I want to know at which share of Ag replaced by Cd the mean nearest-neighbour distance of InAg3 (Cu3Au type) reaches 3.1028 Å, within 0.0100 Å. I answer this with PBEsol calculations in VASP 6.6.1. The available runs cover 0, 16.7, 50, 83.3 and 100 % and nothing in between.

Starting at 50 %, I obtain 3.0000 Å. That is too low, and one run does not tell me which way to go, so I try 16.7 % next. It gives 2.9312 Å. Drawing a straight line through the last two results puts the target at about 100 %. At 100 %, the nearest setting I can use, the result is 3.1485 Å. A straight line through the last two runs reaches the target at about 82 %. The nearest setting available is 83.3 %, which gives 3.1037 Å. That is close enough, so no further runs were needed.